To determine the strain along [100] under uniaxial stress at which LaYAl2O6 (I-42m) attains a band gap of 3.631 eV, within 0.006 eV, a series of PBEsol calculations was carried out in the unnamed plane-wave code. Only the settings -1.6, -0.8, 0, +0.8 and +1.6 % can be examined, as the runs are restricted to these values.

The first calculation, at 0 %, gives 3.618 eV. The value is too low, but the direction of the required change is not yet known. A calculation at -1.6 % gives 3.501 eV. Reversing direction, the calculation at +0.8 % gives 3.634 eV. That result falls within the tolerance, which brought the search to an end. Exactly 3.631 eV would correspond, by interpolation between the runs, to roughly +0.650 %.